To find a crystal among 9 crystals of space group P2/c with a minimum direct gap of 3.46 eV, within 0.04 eV, the candidates were calculated one by one with PBE, using the unnamed plane-wave code. The table below lists the formation energy of the candidates, as obtained in earlier calculations.

```
candidate,formation energy (eV/atom)
ZrSiO4,-2.82
ScTaO4,-3.19
MgWO4,-2.44
YTaO4,-3.26
KSbSe2,-0.71
LuTaO4,-3.21
ZrGeO4,-2.40
TaInO4,-2.34
ZrHfO4,-3.44
```

Among crystals of space group P2/c, earlier results had shown that a higher formation energy was mostly accompanied by a smaller minimum direct gap. I used this to choose the next candidate.

For the first candidate, YTaO4, the calculation gave a minimum direct gap of 4.44 eV. The value exceeded the target, and ZrGeO4, whose formation energy of -2.40 eV/atom was higher, was calculated next. It gave 3.44 eV. This crystal met the target within the tolerance, which concluded the search after two runs.